The question addressed is at which pressure the lattice parameter a of V2Se2S (P-3m1) reaches 3.20 Å, within 0.01 Å. This is answered by PBE+D3(BJ) calculations in VASP 6.6.1. The runs are limited to 0, 1, 3 and 4 GPa, and no other settings can be calculated.

A first run was made at 1 GPa, giving 3.55 Å.

The result so far is too high. Given that pressure usually shortens the lattice parameters, the appropriate next setting is 3 GPa, and the value obtained with it is 3.20 Å.

The value is accepted, since it falls within the tolerance of the target. The search ends after two runs.